Target: in-plane stress of Nb2CN (P4/mmm) equal to 3.393 GPa, tolerance 0.700 GPa. Variable: biaxial strain in the (001) plane. Method: r2SCAN. Program: VASP 6.6.1. Runs are available only at the following settings: -1, -0.5, +0.5 and +1 %.

Run 1, at +1 %: 6.689 GPa. Because more stretching needs more tensile stress, and the value obtained so far is too high, the search moves to +0.5 %. This run gives 3.395 GPa. The tolerance is met. No further runs are made.